**Thickness of a film with (100) faces required for a chosen surface energy in MgSiN2 (Pna2_1)**

Target: a surface energy of 1.947 J/m² for MgSiN2 (Pna2_1), to within 0.002 J/m², by varying the thickness of a film with (100) faces. Calculations were done with PBE in CP2K. Only 5.3, 8, 10.6 and 13.3 Å can be used as settings for the runs.

At 5.3 Å the result is 1.788 J/m². Starting from an extreme setting gave a value below the target. That leaves only the settings on one side, and 8 Å comes next, at 1.915 J/m². The change was in the right direction but too small, so the next run is at 10.6 Å, giving 1.942 J/m². That step went the right way but not far enough, so we moved on to 13.3 Å, which gives 1.946 J/m². That falls within the tolerance, which ends the search after four runs.